Among 8 crystals of space group P3m1 that contain nitrogen, one is sought whose formation energy is -0.22 eV/atom, within 0.04 eV/atom. Each candidate is calculated in turn, using PBEsol in VASP. For each candidate, the volume per atom is already known from earlier calculations. The following table gives these values.

| candidate | volume per atom (Å³) |
|---|---|
| Ta2WCN2 | 10.6 |
| Ga5BSb2N4 | 15.0 |
| Zr2MoC2N | 11.6 |
| CrW3CN3 | 9.6 |
| Sc2GaBN4 | 11.6 |
| YAl4BN6 | 10.8 |
| Ga5SbAs2N4 | 15.1 |
| HfTi4CrN6 | 9.5 |

The choice is guided by earlier results. For crystals of space group P3m1 that contain nitrogen, those with a larger volume per atom mostly show a higher formation energy.

First, CrW3CN3 is calculated. The result is -0.36 eV/atom. Since this is too low, Ta2WCN2 is chosen next. Its volume per atom, 10.6 Å³, is larger. It gives -0.92 eV/atom. This is further from the target than before, although the rule of thumb said otherwise. The case of Ta2WCN2 shows that the volume per atom is not all that counts. The search goes on. As the value falls short of the target, a crystal with a larger volume per atom is chosen next. This is Ga5SbAs2N4, at 15.1 Å³, and the result is -0.21 eV/atom. So this crystal meets the target of -0.22 eV/atom. The search stops.